Among 10 films that contain arsenic, we looked for an electron affinity of 4.28 eV to within 0.05 eV, calculating one candidate at a time with PBE+D3(BJ) in VASP. The crystal structures had been relaxed with PBE before these calculations.

Each candidate's band gap had been calculated earlier. These values are given below.

```
candidate	crystal structure	film	band gap (eV)
In3AsP2(100)	I-4m2	8.5 Å	1.0
Al3Ga2As3P2(100)	Imm2	6.0 Å	0.4
AlIn2SbAs2(11-20)	P3m1	8.7 Å	1.0
Ca4LiGaAs4(010)	Cm	4.2 Å	1.0
GaInAs2(11-20)	R3m	8.4 Å	0.9
Al4AsP3(11-20)	R3m	5.9 Å	0.4
Al5As2P3(11-20)	R3m	4.0 Å	2.1
Al2AsP(11-20)	P3m1	11.9 Å	1.6
GaAlAs2(11-20)	R3m	10.2 Å	0.8
AlGa2SbAs2(11-20)	P3m1	6.3 Å	0.3
```

Earlier results for films that contain arsenic showed that those with a larger band gap mostly have a smaller electron affinity. This guided the choice of candidates. First calculated was Al3Ga2As3P2(100), with an electron affinity of 4.94 eV. This was too high, so a crystal with a larger band gap came next: In3AsP2(100), whose band gap is 1.0 eV. It gave 4.05 eV. A linear estimate gave about 0.8 eV for the band gap. The closest candidate left was GaAlAs2(11-20), with 0.8 eV, and it came out at 4.29 eV. This was the crystal we were looking for, so the search ended after three runs.